Finding the pressure that gives Os (hcp) the lattice parameter c we want

We now use VASP 6.6.1 and PBEsol to find out at what pressure the lattice parameter c of Os (hcp) comes to 4.3035 Å, allowing a tolerance of 0.0010 Å. Runs are possible at 0, 2.5, 5 and 7.5 GPa, and at no other settings in between or beyond these.

A first run at 0 GPa returns 4.3110 Å. So far the value is too high. Since pressure usually shortens the lattice parameters, the next setting to try is 5 GPa, which gives 4.2966 Å. The last two runs define a straight line, which crosses the target near 2.6 GPa. The closest setting on offer is 2.5 GPa. It gives 4.3037 Å. This is within the tolerance, so the search ends here.